**Tuning the mean nearest-neighbour distance of AlGaSbP (Pmm2) by strain along [010] under uniaxial stress**

This search determines the strain along [010] under uniaxial stress that gives AlGaSbP (Pmm2) a mean nearest-neighbour distance of 2.4750 Å within 0.0010 Å. Each run is a PET-OMat-S calculation in UPET 0.3.1. Results can be obtained for -3.6, -2.4, -1.2 and 0 %, and for no setting in between or beyond.

The initial run is at 0 %. It gives 2.4909 Å. So far the result is too high. It is known that stretching a crystal usually moves its atoms apart. This points to -1.2 % as the next setting, and it gives 2.4829 Å. The last two runs define a straight line that meets the target at about -2.4 %. Running at the nearest available setting, -2.4 %, gives 2.4755 Å. The result lies close enough to the target of 2.4750 Å, so no further run is needed.